Screening sheets that contain sulfur for a target electron affinity

We search 13 sheets that contain sulfur for one with an electron affinity of 4.244 eV to within 0.050 eV, computing each candidate in turn with LDA in Quantum ESPRESSO 7.5. All structures had been relaxed with PBE+D3(BJ) prior to these calculations. Below, each candidate is given with its band gap from prior calculations.

| candidate | form | band gap (eV) |
|---|---|---|
| WMoS4 | single layer | 1.8 |
| InS | turned 180°, S over S | 1.3 |
| Sb2S2O | single layer | 0.3 |
| PtS2 | 5 layers | 0.2 |
| HfS2 | 5 layers | 0.9 |
| PtSnSe2S2 | 2 layers | 0.4 |
| HfSeS | 2 layers | 0.6 |
| In4Te2SeS | single layer | 1.3 |
| W2Se3S | 2 layers | 1.3 |
| ZrHfS4 | 4 layers | 0.8 |
| HfPtS4 | 3 layers | 0.7 |
| MgAl2S4 | single layer | 2.0 |
| MoS2 | 3 layers | 0.9 |

The choice of the next candidate follows a trend seen in earlier results for sheets that contain sulfur: a larger band gap mostly accompanies a smaller electron affinity.

1. Starting with PtS2, we obtain an electron affinity of 5.219 eV.
2. To lower the result, the search moves to a larger band gap with HfS2 (0.9 eV), which gives 5.524 eV.
3. The result for HfS2 moved away from the target, against the rule of thumb, so band gap does not account for everything. Since the value lies above the target, we choose WMoS4, a crystal with a larger band gap (1.8 eV). It returns 4.275 eV.

The search ends with WMoS4, whose result of 4.275 eV matches 4.244 eV after three runs.